Here we look for a biaxial strain in the (001) plane that brings the volume per atom of ZnS (zinc blende) to 20.058 Å³. The tolerance is 0.020 Å³. The runs use PBE in CP2K 2026.2. Only a fixed set of settings can be run: -1, 0, +1 and +2 %.

First run: at 0 %, we get 20.228 Å³. With the value too high, we look to what we know: stretching a crystal usually gives it more volume. This points to -1 %, which gives 20.054 Å³. That is within the tolerance, so the search stops here.